The aim is to find which of 14 crystals of space group Cm has a minimum direct gap of 1.095 eV, within 0.050 eV. The minimum direct gap is calculated for one candidate at a time with r2SCAN+D3(BJ)-ATM in the unnamed code. Before the present calculations, each structure was relaxed with PBE+D3(BJ).

The candidates and their known mean atomic mass are as follows.

| candidate | mean atomic mass (u) |
|---|---|
| In2SeS | 85 |
| BiSbTe3 | 143 |
| Hf3Se5S | 107 |
| Mo3Se2S4 | 64 |
| WTeS | 114 |
| Al2SbBr | 64 |
| Mo4TeSe4S3 | 77 |
| Bi3SbTe6 | 151 |
| WMo3Se3S5 | 72 |
| Bi3Sb3Te5Se4 | 130 |
| Sn4Se5S3 | 80 |
| Al2BiBr | 86 |
| MgSn3O4 | 56 |
| Sb4Te3S3 | 97 |

The candidates are crystals of space group Cm. For such crystals of space group Cm, earlier results link a higher mean atomic mass with a smaller minimum direct gap in most cases. The choice relies on this link. The first candidate is Mo4TeSe4S3, with a minimum direct gap of 1.220 eV. The value exceeds the target, so the search moves to a higher mean atomic mass. In2SeS, at 85 u, gives 0.895 eV. On a linear estimate, the target corresponds to a mean atomic mass of about 80 u. Among the candidates not yet tried, Sn4Se5S3 is closest with 80 u. Its result is 1.039 eV. The search ends without a match. Judging from the results so far and the rule guiding the search, the wanted crystal should have a mean atomic mass between 77 u and 80 u, but none of the remaining candidates falls in that range. The closest result was that of Sn4Se5S3, at 1.039 eV.